Solving for the pressure at which TiCl2 (CdI2 type) reaches a target volume per atom

At which pressure does the volume per atom of TiCl2 (CdI2 type) come to 18.71 Å³, within 0.04 Å³? We answer this with PBE+D3(BJ) calculations in the unnamed plane-wave code. We can run the calculation at 0, 0.5, 1 and 1.5 GPa, and at no other setting.

First run: at 1.5 GPa, the value is 18.22 Å³.

The value so far is too low. We know that pressure lowers the volume per atom. The next setting is therefore 1 GPa. It gives 18.44 Å³.

A straight line through the last two runs reaches the target at about 0.39 GPa. The nearest available setting is 0.5 GPa. It gives 18.71 Å³.

This is within the tolerance. The search ends.